The question here is at which share of Al replaced by Pb the lattice parameter a of Al5GaAs6 (Cm) reaches 14.9010 Å, within 0.0200 Å. We answer it with calculations using r2SCAN in VASP. Results can be looked up for the settings 0, 6.67, 10 and 20 %, but not for any intermediate setting.

A first calculation at 10 % yields 15.0248 Å.
That is too high, and one run alone does not show which way to go, so a second run is made at 0 %. It gives 14.8873 Å.
That is close enough to the target of 14.9010 Å, and the search ends after two runs.
For an exact value of 14.9010 Å, interpolation between the runs gives about 1.00 %.